The question here is which of 13 films with (11-20) faces that contain chlorine has an electron affinity of 3.926 eV, within 0.100 eV. The electron affinity is calculated with PBE in GPAW 26.7.0, one candidate at a time. The band gap of each candidate is known from earlier calculations and is listed below.

| candidate | crystal structure | film | band gap (eV) |
|---|---|---|---|
| K2HCl(11-20) | R-3m | 6.4 Å | 2.8 |
| K2BrCl(11-20) | R-3m | 4.6 Å | 4.2 |
| Tl3ICl2(11-20) | P-6m2 | 9.2 Å | 2.6 |
| NaHClF(11-20) | R3m | 6.1 Å | 4.8 |
| CsRbICl(11-20) | R3m | 7.7 Å | 3.3 |
| K2NaCl3(11-20) | P-3m1 | 4.3 Å | 4.5 |
| CuCl(11-20) | wurtzite | 7.7 Å | 1.4 |
| Na3BrCl2(11-20) | P-6m2 | 8.0 Å | 4.2 |
| Sn2SbCl(11-20) | R-3m | 4.5 Å | 0.5 |
| Na2BrCl(11-20) | R-3m | 10.4 Å | 3.8 |
| CuAgCl2(11-20) | P3m1 | 5.9 Å | 1.5 |
| AlCuNCl(11-20) | P3m1 | 8.1 Å | 1.2 |
| RbClO3(11-20) | R3m | 6.1 Å | 5.3 |

In earlier results for films with (11-20) faces that contain chlorine, the electron affinity was mostly smaller when the band gap was larger. The next candidate is chosen with this in mind. The first candidate is K2BrCl(11-20), whose electron affinity comes out at 1.647 eV. The value lies below the target. The next candidate, AlCuNCl(11-20), has a smaller band gap of 1.2 eV and yields 3.928 eV. So this is the crystal that was looked for, and no further candidates need to be checked.